**Screening crystals of two elements for a crystal with a given cohesive energy**

We screen 8 crystals of two elements for a cohesive energy of 6.319 eV/atom, allowing 0.100 eV/atom, with sequential r2SCAN calculations in VASP 6.6.1. A preceding relaxation with AFQMC provides the crystal structures used here. The following table gives the known mean atomic mass of each candidate.

```
candidate    structure  mean atomic mass (u)
CdTe       zinc blende                120.00
MgS        zinc blende                 28.18
PbTe         rock salt                167.40
AlAs       zinc blende                 50.95
CdF2          fluorite                 50.14
SiC        zinc blende                 20.05
BeO        zinc blende                 12.51
GaAs       zinc blende                 72.32
```

The choice of candidates follows a trend seen in earlier results for crystals of two elements. In these, a higher mean atomic mass usually comes with a lower cohesive energy. For PbTe, the first candidate, the calculation gives 3.042 eV/atom. This is too low, so we turn to a crystal with a lower mean atomic mass: AlAs, with a mean atomic mass of 50.95 u, gives 3.865 eV/atom. A lower mean atomic mass should raise the result, so we calculate BeO, with 12.51 u, and find 6.285 eV/atom. The value matches the target of 6.319 eV/atom within the tolerance, so this crystal ends the search after three runs.